Selecting from crystals that contain niobium by band gap

Using GPAW with PW91, we calculate the band gap of 11 crystals that contain niobium, one at a time, until one reaches 1.918 eV within 0.090 eV. All structures had been relaxed with r2SCAN before these calculations.

The table below gives the known mean atomic mass of every candidate.

```
candidate         structure  mean atomic mass (u)
ScNbO4                P-4m2                    34
Nb2Se5               I4/mmm                    83
TaNbO5                   Cm                    51
LuNbO4                P-4m2                    55
NbAlO4                P-4m2                    31
YNbO4                 P-4m2                    41
Ta2NbN3                  P3                    83
ZrNbSi2                Pmmm                    60
NbW3                   R-3m                   161
KNbO3      cubic perovskite                    36
KNb2CuO6                R32                    38
```

In earlier results for crystals that contain niobium, candidates with a higher mean atomic mass were mostly those with a smaller band gap. This informs which one we try next. Our first calculation, for NbAlO4, yields 2.230 eV. The result is above the target. Next is YNbO4, with a higher mean atomic mass of 41 u, giving 1.695 eV. The value is too low, and KNbO3, having a lower mean atomic mass of 36 u, is therefore examined. It gives 1.558 eV. For KNbO3, the value went the wrong way despite its mean atomic mass, which shows that other factors matter too. The search goes on. Since the value falls short, we try ScNbO4, whose mean atomic mass is lower at 34 u. It gives 1.881 eV. ScNbO4 yields 1.881 eV, close enough to 1.918 eV. In all, four runs were needed.